This search covers 12 films that contain selenium. It looks for an electron affinity of 3.8 eV, within 0.1 eV. Each run is a PBEsol calculation in VASP for a single candidate. Known values of the band gap from earlier calculations are listed for all candidates.

```
candidate,crystal structure,film,band gap (eV)
MgZnSe2(11-20),R3m,10.2 Å,2.133
Sr5TeSe4(100),I4/m,5.0 Å,2.439
Pb2TeSe(11-20),R-3m,4.5 Å,1.264
NaLiSb2Se4(010),Cm,11.5 Å,0.429
HfSe2(001),P2_1/c,16.2 Å,0.817
TlCuSe2(110),I-42d,8.3 Å,0.195
Sc2GeTe2Se2(010),Imm2,8.6 Å,0.536
MgZnSeS(11-20),P3m1,7.9 Å,2.621
Ge2SeS(010),Cm,3.8 Å,0.993
ScInSe3(11-20),P6_3/mmc,8.6 Å,1.062
ZnSe(110),zinc blende,8.1 Å,1.904
Zn3SeS2(11-20),R3m,5.8 Å,2.520
```

The choice of candidates relies on earlier results for films that contain selenium. There, the electron affinity mostly falls as the band gap rises. Those with a larger band gap mostly have a smaller electron affinity.

First, Zn3SeS2(11-20) is tried. Its electron affinity is 3.5 eV. Too low. The next pick is MgZnSe2(11-20), whose band gap is smaller, at 2.133 eV. It gives 3.8 eV. This crystal matches the target of 3.8 eV. The search is complete after two runs.